## Finding a crystal with a chosen mean nearest-neighbour distance among crystals of space group P-1

The aim is to find which of 9 crystals of space group P-1 has a mean nearest-neighbour distance of 2.156 Å, to within 0.060 Å. The mean nearest-neighbour distance is calculated with MACE-MPA-0+D3(BJ) in MACE 0.3.16, one candidate at a time.

The mean atomic mass of each candidate is already known and is listed below.

| candidate | mean atomic mass (u) |
|---|---|
| As2S3 | 49.20 |
| Sn3Se2S4 | 71.37 |
| KBH8O7 | 10.00 |
| Cd3Br4Cl2 | 80.86 |
| Ga2Ge4O11 | 35.64 |
| NaBH8O7 | 9.05 |
| LiBH8O7 | 8.11 |
| Hf4TiSnS12 | 70.29 |
| RbBH8O7 | 12.73 |

For crystals of space group P-1, previous results indicate that the mean atomic mass and the mean nearest-neighbour distance tend to rise together, a higher mean atomic mass mostly accompanying a larger mean nearest-neighbour distance. The next candidate is chosen with this in mind. For NaBH8O7, the first candidate, the mean nearest-neighbour distance comes out at 1.155 Å. This is too low, so the next candidate has a higher mean atomic mass: As2S3, with 49.20 u. It gives 2.282 Å. Too high, so the search moves to a lower mean atomic mass. Ga2Ge4O11, at 35.64 u, yields 1.763 Å. Summary of the unsuccessful search: according to the rule used and the results to date, the required mean atomic mass lies between 35.64 u and 49.20 u. No candidate left untried falls in that range. Closest value: 2.282 Å, obtained for As2S3.